The aim is to find the strain along [110] under uniaxial stress at which GePb4C3 (P-43m) has a uniaxial stress of 1.31 GPa, within 0.10 GPa. The uniaxial stress is calculated with PBE in GPAW. Runs are possible only at the following settings: -1.5, -0.75, +0.75 and +1.5 %.

Starting point: −0.75 %, with a result of −0.67 GPa. The current value is too low. Since more stretching needs more tensile stress, the next run moves to +0.75 %, which gives 0.66 GPa.

A straight line through the last two runs reaches the target at about +1.48 %. The nearest available setting is +1.5 %, which gives 1.30 GPa. This is within the tolerance of the target, and the search stops after three runs.